At which biaxial strain in the (0001) plane does In2TeC (R3m) have a strain normal to the plane of 0.7 %? A deviation of up to 0.1 % is accepted. The search uses PBE calculations run in GPAW. Calculations can be performed at -2, -1, +1 and +2 % and at no other setting.

At -2 %, the first run gives 1.0 %. The current value is too high. It is known that a crystal that is stretched in a plane usually gets thinner across it. The next setting is chosen on that basis. The run uses -1 %. It gives 0.5 %. The settings -2 % and -1 % are neighbours in the range. The target of 0.7 % lies between their results. Neither result is within the tolerance. The closer one is -1 %, with 0.5 %. A straight line between the two results reaches the target at about -1.4 %.